### Tuning the band gap of Al2O3 (Pna2_1) through the biaxial strain in the (010) plane

My goal was a band gap of 5.8 eV for Al2O3 (Pna2_1), within 0.1 eV, by adjusting the biaxial strain in the (010) plane. I did the calculations in VASP 6.6.1 at the r2SCAN level. I can't choose the setting freely. The runs can be done at -2.4, -1.2, 0, +1.2 and +2.4 % and at no other values.

The first calculation was at 0 %. It came out at 6.0 eV. The value was above the target. Since a single run doesn't show the direction, I made a second one at +2.4 %, which gave 5.6 eV.

Following a straight line through the last two results, I expected the target near +1.2 %. So I tried +1.2 %, the nearest setting, and got 5.8 eV. This meets the target of 5.8 eV within the tolerance, and I ended the search after three runs.

For reference, this table lists every run from above in the order it was made.

```
strain (%)  band gap (eV)
0                     6.0
2.4                   5.6
1.2                   5.8
```